The biaxial strain in the (001) plane required for a set volume per atom in MnCo2Si (Heusler)

Exercise: at which biaxial strain in the (001) plane does the volume per atom of MnCo2Si (Heusler) reach 10.249 Å³, within 0.020 Å³? We answer this with LDA calculations in the unnamed code. Consider only -2.4, -1.2, 0, +1.2 and +2.4 %, since runs at any other setting are not possible here.

We begin at 0 % and obtain 10.437 Å³. With the value too high, the next setting is chosen on the side indicated by the fact that stretching a crystal usually gives it more volume. This is -1.2 %, and the result is 10.333 Å³.

Drawing a straight line through the last two results puts the target near -2.2 %. The closest setting available is -2.4 %. It gives 10.262 Å³. Since this agrees with the target 10.249 Å³ within the tolerance, the search stops here.